Using PBE+D3(BJ) in ABINIT, we calculate the minimum direct gap of 8 crystals that contain caesium one at a time until we find one that reaches 3.71 eV within 0.20 eV.

The following table summarises the mean nearest-neighbour distance for all candidates, as obtained in earlier calculations.

```json
[
  {"candidate": "CsBr", "structure": "CsCl type", "mean nearest-neighbour distance (Å)": 3.7324},
  {"candidate": "Cs2GeF6", "structure": "Fm-3m", "mean nearest-neighbour distance (Å)": 2.1505},
  {"candidate": "Cs2SiF6", "structure": "Fm-3m", "mean nearest-neighbour distance (Å)": 2.0490},
  {"candidate": "CsClO3", "structure": "R3m", "mean nearest-neighbour distance (Å)": 1.8534},
  {"candidate": "CsCl", "structure": "CsCl type", "mean nearest-neighbour distance (Å)": 3.5885},
  {"candidate": "Cs2PbF6", "structure": "Fm-3m", "mean nearest-neighbour distance (Å)": 2.3747},
  {"candidate": "CsAu", "structure": "CsCl type", "mean nearest-neighbour distance (Å)": 3.6670},
  {"candidate": "Cs2SnBr6", "structure": "Fm-3m", "mean nearest-neighbour distance (Å)": 2.9156}
]
```

Our choice is guided by earlier results for crystals that contain caesium, in which a larger mean nearest-neighbour distance mostly went along with a smaller minimum direct gap.

Beginning with CsClO3, we find a minimum direct gap of 5.29 eV. Since the result is too high, Cs2PbF6 comes next. Its mean nearest-neighbour distance of 2.3747 Å is larger. The calculation gives 3.74 eV. That falls within the tolerance, so the search ends here with this crystal after two runs.